Which of the crystals that contain strontium has the minimum direct gap we want

We have 9 crystals that contain strontium and want one whose minimum direct gap is 5.16 eV, give or take 0.10 eV. We calculate the minimum direct gap for one candidate after another with TASK in VASP 6.6.1. The geometry comes from another method: we relax each crystal structure with PBEsol before computing anything else. We start with what we have, the mean atomic mass of every candidate:

```
candidate  structure  mean atomic mass (u)
Sr3As2          Immm                 82.54
SrTiO3           R3c                 36.70
Sr3As2          R-3c                 82.54
SrSnO3          R-3c                 50.87
SrHfO3          R-3c                 62.82
SrZrO3           R3c                 45.37
SrO        rock salt                 51.81
Sr3As2          Fdd2                 82.54
Sr3As2         P-3m1                 82.54
```

If we look at earlier results for crystals that contain strontium, a higher mean atomic mass mostly comes with a smaller minimum direct gap. We choose the next candidate with that in mind.

Our first calculation, for Sr3As2 (P-3m1), gives a minimum direct gap of 2.17 eV.

Too low. We move to a lower mean atomic mass and take SrZrO3, whose mean atomic mass is 45.37 u. It gives 5.12 eV.

The calculation for SrZrO3 gives 5.12 eV, and that meets the target.